### Tuning the density of VNi4Mo (C2/m) through the share of Ni replaced by Co

We searched for the share of Ni replaced by Co that gave VNi4Mo (C2/m) a density of 9.027 g/cm³, within 0.005 g/cm³. The calculations used PET-OMat-S in UPET. The available settings were 0, 25, 50, 75 and 100 %. No others could be used.

We started at 0 %. The result was 8.915 g/cm³.
The first run had used the setting at one end of the range. Its result was too low. Only settings on one side were left. The next was 25 %. It gave 8.952 g/cm³.
From the last two runs, a straight line gave about 76 %. We took 75 %, the closest available. It gave 8.998 g/cm³.
The last step went the right way but not far enough. The next run was at 100 %. It gave 9.024 g/cm³.
That fell within the tolerance. No further run was needed.